## Search over strain along [010] under uniaxial stress for a target minimum direct gap in Sc6InN7 (Immm)

We search for the strain along [010] under uniaxial stress at which the minimum direct gap of Sc6InN7 (Immm) reaches 0.45 eV within 0.01 eV, using PBE calculations in Quantum ESPRESSO. The available settings are limited to -4.5, -3, -1.5 and 0 %.

We start at 0 % and obtain 0.53 eV. The result at the extreme setting exceeds the target, which leaves settings on a single side. Of these, -3 % is the next to run, and it returns 0.36 eV. The last two runs define a straight line that meets the target at about -1.4 %. We therefore calculate at -1.5 %, the nearest option, which gives 0.45 eV. This satisfies the tolerance, and the search concludes.